At which strain along a shortest lattice vector under uniaxial stress does the electron affinity of GeBi2Te4 (single layer) reach 4.13 eV, within 0.01 eV? We answer this with PW91 calculations in SIESTA. The calculations use structures previously relaxed with PBEsol. The accessible settings are restricted to -1, 0, +1 and +2 %.

The first run, at 0 %, gives 3.97 eV. A second point is needed, as the value is too low and its trend unknown. At +2 %, it is 4.13 eV. With this result within tolerance, the search for 4.13 eV ends.